Searching crystals that contain oxygen for a given elastic constant C11

Which of the 13 crystals that contain oxygen has an elastic constant C11 of 136 GPa, give or take 20 GPa? I checked one candidate at a time with revPBE calculations in SIESTA.

Here is the formation energy for each candidate, taken from earlier calculations:

| candidate | structure | formation energy (eV/atom) |
|---|---|---|
| SiPbO3 | cubic perovskite | -1.60 |
| LaScO3 | cubic perovskite | -3.30 |
| ScAlAg2O4 | P-3m1 | -1.98 |
| CaSiO3 | cubic perovskite | -2.66 |
| SnSiO3 | cubic perovskite | -1.55 |
| CrWO6 | P4/mmm | -1.62 |
| ReWO6 | P4/mmm | -1.89 |
| SnCO4 | I-4 | -1.01 |
| LiBiO3 | R-3 | -1.00 |
| ScGaO3 | cubic perovskite | -1.49 |
| SnSiO4 | F-43m | -1.62 |
| ScInO3 | cubic perovskite | -1.76 |
| ZnO | zinc blende | -1.42 |

Earlier results for crystals that contain oxygen show that those with a higher formation energy mostly have a lower elastic constant C11, so I used that to guide the choice.

ScAlAg2O4 came first and gave 206 GPa.

To bring the value down, I chose ScInO3, with a higher formation energy of -1.76 eV/atom, and it gave 220 GPa.

With ScInO3, the value went the wrong way despite the rule of thumb. The formation energy evidently isn't the whole story. Since the result was too high, I moved to a crystal with a higher formation energy, ZnO (-1.42 eV/atom), and got 155 GPa.

That puts it within the tolerance, so I stopped the search with this crystal.